Adjusting strain along [100] under uniaxial stress to reach a target Fermi velocity in CdHgO2 (P4/mmm)

For CdHgO2 (P4/mmm), the strain along [100] under uniaxial stress is varied until the Fermi velocity comes to 3.663 ×10⁵ m/s within 0.002 ×10⁵ m/s, with each run calculated by PBEsol in FLEUR. At present, the calculations can be carried out at 0, +0.75, +1.5 and +2.25 % only.

A first run at 0 % comes out at 3.656 ×10⁵ m/s.
Too low at the extreme setting means the remaining settings are all on one side. The next run uses +1.5 % and returns 3.699 ×10⁵ m/s.
With the target between the values at 0 % and +1.5 %, a run at +0.75 % follows, giving 3.668 ×10⁵ m/s.
No available setting gives a result within the tolerance. The target 3.663 ×10⁵ m/s falls between the results for 0 % and +0.75 %, two neighbours, and +0.75 % comes closest at 3.668 ×10⁵ m/s. Interpolating in a straight line gives about +0.44 %.